At which strain along [010] under uniaxial stress does the volume per atom of Al2GaInP4 (Pm) come to 21.62 Å³, within 0.02 Å³? Calculations with PET-MAD-S 1.6 in UPET 0.3.1 answer this. Keep in mind that calculations are possible at -1.5, -0.75, 0, +0.75 and +1.5 % only.

A first calculation at -0.75 % yields 21.59 Å³.

So far the result is too low, and it is known that stretching a crystal usually gives it more volume. The search therefore continues with 0 % and obtains 21.67 Å³. Between the neighbouring settings -0.75 % and 0 %, the results bracket 21.62 Å³, yet both miss the tolerance. Of the two, -0.75 % comes closest with 21.59 Å³. Interpolating linearly, the target would be reached near -0.47 %.